Calculations with GFN1-xTB, carried out in tblite, are used to find the strain along [1-100] under uniaxial stress at which CuCl (wurtzite) has a volume per atom of 20.98 Å³, to within 0.01 Å³. At settings other than -1.6, -0.8, 0, +0.8 and +1.6 %, no runs could be done.

Starting at 0 %, one obtains 20.92 Å³.
It is known that stretching a crystal usually gives it more volume. With the current value too low, the search therefore moves to +0.8 %, where the result is 20.95 Å³.
A linear estimate from the last two results places the target near +1.60 %. The run is made at +1.6 %, the closest available setting, and yields 20.98 Å³.
The deviation from the target is now within the tolerance, and the search is concluded.